The bulk modulus of crystals that contain aluminium compared with a target value

Sought: a crystal among 9 crystals that contain aluminium whose bulk modulus is 95 GPa, within 6 GPa. The bulk modulus is obtained with PBEsol in Quantum ESPRESSO 7.5, for one candidate at a time. Values of the volume per atom from earlier calculations are given below for all candidates.

\begin{tabular}{lr}
\hline
candidate & volume per atom (Å³) \\
\hline
Sc3AlPb (Pm-3m) & 25.799 \\
Al2AsP (R-3m) & 17.027 \\
Al4C3 (R-3m) & 11.476 \\
Ba2SrAl3Si3H3 (R3) & 19.719 \\
AlCd2AgSe4 (I-42m) & 26.018 \\
Al2SbAs (R3m) & 25.921 \\
MgAl2C2 (P-3m1) & 11.387 \\
ScAlIn2N4 (Cmmm) & 11.218 \\
Al2Os (I4/mmm) & 13.758 \\
\hline
\end{tabular}

For crystals that contain aluminium, earlier results indicate that the bulk modulus mostly falls as the volume per atom rises. Candidates were therefore chosen on this basis.

The first candidate is Sc3AlPb, and its bulk modulus comes out as 50 GPa.

Since the value is too low, a candidate with a smaller volume per atom is chosen. Ba2SrAl3Si3H3 (19.719 Å³) gives 54 GPa.

With the result too low, Al2AsP is taken next, as its volume per atom of 17.027 Å³ is smaller. It gives 98 GPa.

The target of 95 GPa is matched within the tolerance by this crystal, and the search was closed after three runs.